The task is to find the thickness of a hydrogen-capped film with (11-20) faces at which SiGe (wurtzite) has an electron affinity of 3.26 eV. A result within 0.02 eV counts. We use PBE in GPAW. Keep in mind that we cannot pick any setting we like. Runs exist for 5.9, 7.9, 9.9 and 11.9 Å and nothing else.

Run one, at 7.9 Å, gives 3.11 eV. Too low. We need a second point to see which way the value moves. At 5.9 Å it is 2.93 eV. That moved us away from the target. We turn around and try 11.9 Å. The result is 3.36 eV. Now the target is bracketed. It falls between the values at 7.9 Å and 11.9 Å. We run at 9.9 Å, in between. The result is 3.27 eV. This is close enough to the target of 3.26 eV. We stop here.